Which of 9 elemental crystals has a Young's modulus of 122.5 GPa, within 3.0 GPa? The Young's modulus is calculated with SevenNet-0 in SevenNet 0.13.0, one candidate at a time. For each candidate, the mean nearest-neighbour distance is known from earlier work. The table collects these results.

\begin{tabular}{lrr}
\hline
candidate & structure & mean nearest-neighbour distance (Å) \\
\hline
Rh & fcc & 2.72 \\
Pd & fcc & 2.80 \\
Co & fcc & 2.49 \\
Bi & Pm-3m & 3.28 \\
Fe & hcp & 2.41 \\
As & Pm-3m & 2.73 \\
Cu & fcc & 2.55 \\
Ni & fcc & 2.48 \\
Ir & fcc & 2.74 \\
\hline
\end{tabular}

Among elemental crystals, earlier results link a larger mean nearest-neighbour distance to a lower Young's modulus in most cases. This guides the search.

The search begins with Bi, which gives a Young's modulus of 53.0 GPa. The value falls short of the target. A smaller mean nearest-neighbour distance is called for. Pd has 2.80 Å and gives 122.5 GPa. This is the crystal that was sought.